### Screening crystals that contain selenium for a specified mean nearest-neighbour distance

This experiment searches 11 crystals that contain selenium for a mean nearest-neighbour distance of 2.764 Å, with a tolerance of 0.020 Å. The mean nearest-neighbour distance of each candidate is obtained separately with LDA in CP2K 2026.2.

The mean atomic mass of each candidate is already known and is listed below.

```
candidate    structure  mean atomic mass (u)
Zn3Cd3SeS5        P3m1                  64.4
Pb3SeS2           P2/m                 127.4
Al2TeSe            R3m                  65.1
Cd4SeS3           P3m1                  78.1
HgPbSe2          P-4m2                 141.4
Al2SeS          P2_1/m                  41.2
InAgTeSe            P1                 107.3
TiSnSe4           P3m1                  80.4
Ga7InTe3Se5       P3m1                  86.3
Mg4Te2SeS           Pm                  57.9
TiSe2         P4_2/nmc                  68.6
```

Earlier work on crystals that contain selenium shows that a higher mean atomic mass is mostly found together with a larger mean nearest-neighbour distance, and this is used to direct the search.

TiSe2 is calculated first, giving a mean nearest-neighbour distance of 2.527 Å. The result falls short of the target. The next candidate therefore has a higher mean atomic mass: Pb3SeS2 (127.4 u), which gives 2.922 Å. Joining the two latest results by a straight line places the target near a mean atomic mass of 103.9 u. InAgTeSe, with 107.3 u, is the nearest remaining candidate and yields 2.761 Å. This crystal meets the target of 2.764 Å, which concludes the search after three runs.